Finding the pressure that gives ScVGaAs (Pmn2_1) a target volume per atom

At which pressure does the volume per atom of ScVGaAs (Pmn2_1) reach 14.9 Å³, within 0.1 Å³? We answer this with PBEsol calculations in VASP 6.6.1. We can only run the calculation at the following settings: 0, 4, 8, 12 and 16 GPa.

Our first calculation is at 4 GPa. It gives 15.6 Å³. So far the result is too high. We know that pressure lowers the volume per atom, and this tells us which side to move to. The next setting is 12 GPa, and it gives 14.9 Å³. That is within the tolerance, and the search ends here.